Pressure needed to reach a target minimum direct gap for GaAs (zinc blende)

Using ABINIT with PBE, we look for the pressure at which the minimum direct gap of GaAs (zinc blende) comes to 0.59 eV, to within 0.04 eV. Sampling is restricted to 0, 2, 4, 6 and 8 GPa, with nothing in between.

First run: 0 GPa, giving 0.15 eV. Starting from an extreme setting gave a value that was too low. That leaves settings on one side only, and 2 GPa comes next, with a result of 0.37 eV.

A straight line through the last two runs reaches the target at about 4.0 GPa. The nearest available setting, 4 GPa, gives 0.57 eV. This falls within the tolerance, so the search for 0.59 eV ends with three runs.